Here I looked for the biaxial strain in the (001) plane that gives AlNiF5 (Immm) a mean nearest-neighbour distance of 1.825 Å, allowing a deviation of 0.001 Å. All runs used PBEsol+U in SIESTA 5.4.2. Since the calculations can only be done at -1.6, -0.8, 0, +0.8 and +1.6 %, the question really comes down to which of these settings gets closest.

I started at 0 %, which gives 1.819 Å.

The current result is too low, and stretching a crystal usually moves its atoms apart. Putting those two together, the next setting to try was +1.6 %. It gave 1.830 Å.

From the last two runs, a linear estimate gives about +0.87 %. Taking the nearest available setting, +0.8 %, the result is 1.825 Å.

This result is within the tolerance, which ends the search.

Below are all the runs described above, listed in the order I made them.

```
strain (%),mean nearest-neighbour distance (Å)
0,1.819
1.6,1.830
0.8,1.825
```